# Screening films that contain antimony for a given value of ionisation energy

The ionisation energy of 13 films that contain antimony is calculated one by one with r2SCAN in VASP 6.6.1 until one comes within 0.02 eV of 5.17 eV. Earlier calculations give the following band gap for each of the candidates.

```
candidate         crystal structure    film  band gap (eV)
Ge2BiSbTe5(010)                  Cm  12.1 Å            0.7
TiCoSb(110)            half-Heusler   8.3 Å            0.3
AlIn2SbP2(010)                 Imm2  10.7 Å            0.7
Al4GaSb5(100)                  Imm2   6.5 Å            0.3
InBSb2(11-20)                  P3m1   4.0 Å            0.9
AlGa2Sb3(11-20)                P3m1   6.6 Å            0.2
Ga2InSbAs2(100)                Imm2   6.3 Å            0.5
ZnSb(001)                      Pbca  12.1 Å            0.5
Ga6SbAs5(10-10)                P31m  12.1 Å            1.3
Al2InSb2As(010)                  Cm   8.7 Å            1.2
GaIn3Sb2As2(010)                 Cm   4.4 Å            1.5
Ga2SbAs(11-20)                 P3m1   6.2 Å            0.7
InB3Sb2P2(11-20)                R3m   7.4 Å            0.8
```

Among films that contain antimony, a larger band gap has mostly gone with a higher ionisation energy in earlier results, and the search uses this as a guide. For the first candidate, AlIn2SbP2(010), the calculated ionisation energy is 4.81 eV. The result is too low. Turning to a larger band gap, the next candidate is Al2InSb2As(010) (1.2 eV), which gives 5.12 eV. According to a straight line through the last two results, a band gap of about 1.3 eV should meet the target. The closest of the remaining crystals is Ga6SbAs5(10-10), with 1.3 eV, which gives 5.14 eV. The last two results, joined by a straight line, point to a band gap of about 1.5 eV. Running GaIn3Sb2As2(010) (1.5 eV), the nearest remaining, gives 5.17 eV. This is the crystal sought, since its result meets the target of 5.17 eV.